At which thickness of a film with (10-10) faces does the electron affinity of AlSb (wurtzite) come to 3.570 eV, within 0.002 eV? Calculations with HSE06@PBE in GPAW 26.7.0 answer this. Before these calculations, the structures had been relaxed with another method, PBEsol. Keep in mind that calculations are possible at 3.8, 7.5, 11.3 and 15.1 Å only.

The first run, at 15.1 Å, gives 3.619 eV.

Since the starting setting was an extreme one and its result came out too high, the search can only move in one direction. Trying 11.3 Å gives 3.571 eV.

With this, the result is within the tolerance and we stop after two runs.